We searched 8 phosphorus-doped crystals for one with a substitution energy of 1.9 eV, within 0.2 eV. Each candidate was calculated in turn with MACE-MPA-0+D3(BJ) in MACE 0.3.16.

The candidates and their change in volume per atom, taken from earlier calculations, are given below.

| candidate | crystal structure | defect | change in volume (%) |
|---|---|---|---|
| WMoTe2S2 | P3m1 | P-doped, cell of 24 atoms | -2.163 |
| Ga2In2Se3S | P3m1 | P-doped, cell of 32 atoms | -0.311 |
| Mo4Se3S5 | P3m1 | P-doped, cell of 36 atoms | -0.300 |
| Na3SbO3 | I-43m | P-doped, cell of 28 atoms | 5.395 |
| SnO2 | Pbcn | P-doped, cell of 24 atoms | 6.645 |
| ZrTiS4 | P-3m1 | P-doped, cell of 24 atoms | -1.448 |
| ZrHf3Se3S5 | Pm | P-doped, cell of 24 atoms | -0.203 |
| WSe2 | P6_3/mmc | P-doped, cell of 24 atoms | -0.623 |

We guided the choice by a trend seen in earlier results for phosphorus-doped crystals. Those with a larger change in volume per atom mostly show a higher substitution energy.

1. The first candidate is P-doped Ga2In2Se3S. Its substitution energy is 1.2 eV.
2. The result falls short of the target. P-doped ZrHf3Se3S5, with its larger change in volume per atom of -0.203 %, gives 2.3 eV.
3. The value is too high. The next candidate, P-doped Mo4Se3S5, has a smaller change in volume per atom of -0.300 % and gives 1.6 eV.

The search ends here with no result. The change in volume per atom sought lies between -0.300 % and -0.203 %, as follows from the computed values and the search rule. None of the uncomputed candidates falls in this window. The closest result remains that of P-doped Mo4Se3S5, at 1.6 eV, against a target of 1.9 eV.